Searching crystals of space group R-3m for a given formation energy

Among 12 crystals of space group R-3m, we look for one with a formation energy of -1.3941 eV/atom, within 0.0700 eV/atom, calculating each candidate separately with PBE in the unnamed code. The candidates and their known values of the mean atomic mass are given below.

| candidate | mean atomic mass (u) |
|---|---|
| AlAuTe2 | 120 |
| W2SiC | 102 |
| GeSb2Se4 | 90 |
| Y3AlN4 | 44 |
| CuAg3Cl4 | 66 |
| TaNb6C7 | 59 |
| TiNbN2 | 42 |
| Ti2Nb3N5 | 44 |
| MgCdO2 | 42 |
| CoPtSi4 | 61 |
| CaAg4Bi2 | 127 |
| Mg3ZnSn2O8 | 36 |

Among crystals of space group R-3m, a higher mean atomic mass mostly goes with a higher formation energy, according to earlier results. The search uses this to choose the next candidate.

Calculating Ti2Nb3N5 first gives a formation energy of -1.2729 eV/atom. To bring the value down, the search moves to a lower mean atomic mass. With 36 u, Mg3ZnSn2O8 is chosen, and it gives -2.0161 eV/atom. To bring the value up, the search moves to a higher mean atomic mass. With 42 u, TiNbN2 is chosen, and it gives -1.3519 eV/atom. The result is close enough to -1.3941 eV/atom, so this crystal is the one the search was looking for.